Calculations with PBEsol in the unnamed code determine the refractive index of 11 crystals of space group Pm that contain nitrogen, one at a time, until one comes to 2.66, within 0.01.

Earlier calculations give the band gap for every candidate, as listed below.

```
candidate   band gap (eV)
Al2GaB5N8             3.9
Ge5SnN8               1.5
Zr2Si3GeN8            1.9
Ga7BN8                2.2
Si3Ge3N8              3.2
Zr3Si3N8              1.9
AlGaInB5N8            2.5
Y2ScGaN4              1.5
Sc3Al5N8              3.2
SiGe4SnN8             1.9
Si5SnN8               2.9
```

Earlier results for crystals of space group Pm that contain nitrogen show that those with a larger band gap mostly have a lower refractive index. This trend guided the choice of candidates.

Si5SnN8 comes first and gives a refractive index of 2.16. The target lies above this value, so Y2ScGaN4, at a smaller band gap of 1.5 eV, is calculated next: 2.66. This crystal satisfies the target, and no further candidates are needed.